# Finding the strain along [0001] under uniaxial stress that gives Al3GaO6 (R-3) the right density

To settle which strain along [0001] under uniaxial stress yields a density of 4.197 g/cm³ for Al3GaO6 (R-3), within 0.009 g/cm³, a series of CHGNet 0.3.0 calculations was run in the chgnet package. Runs are available at -3, -1.5, 0, +1.5 and +3 % and at no other settings.

Starting at 0 %, the calculation returns 4.238 g/cm³.
It is known that stretching a crystal usually lowers its density. Since the value found so far is too high, the search shifts accordingly to +1.5 %, where the result is 4.194 g/cm³.
With that, the target of 4.197 g/cm³ is met within the tolerance, and two runs turned out to be enough.